Which biaxial strain in the (001) plane brings AgMo7 (C2/m) to the wanted mean nearest-neighbour distance

To find the biaxial strain in the (001) plane at which the mean nearest-neighbour distance of AgMo7 (C2/m) comes to 2.675 Å (within 0.001 Å), I did a series of PBEsol calculations with GPAW. Keep in mind that the calculations can only be done at -1, 0, +1 and +2 %.

The run at +2 % came first, with 2.681 Å. With the current value too high, and given that stretching a crystal usually moves its atoms apart, the sensible next step was +1 %. It produced 2.675 Å. With 2.675 Å at +1 %, the target of 2.675 Å is reached, in two runs altogether.